**The minimum direct gap of KMg4As2P (P4/mmm) and the pressure needed to hit the target**

I wanted to find the pressure at which KMg4As2P (P4/mmm) has a minimum direct gap of 1.801 eV (tolerance 0.030 eV), so I ran VASP 6.6.1 with QSGW at several settings. The crystal structures I started from were relaxed with HSE06. The settings available to me are 0, 1, 2, 3 and 4 GPa, and nothing in between.

My first run, at 1 GPa, gave 2.126 eV. The value was above the target. Since a single run doesn't show the direction, I made a second one at 3 GPa, which gave 1.885 eV.

A straight line through the last two runs reaches the target at about 3.7 GPa. The nearest setting I could use was 4 GPa, and it gave 1.755 eV. I ended without a setting that works. 3 GPa and 4 GPa are adjacent settings whose results bracket 1.801 eV, yet both miss the tolerance. 4 GPa comes closest at 1.755 eV, and interpolating linearly puts the target near 3.6 GPa.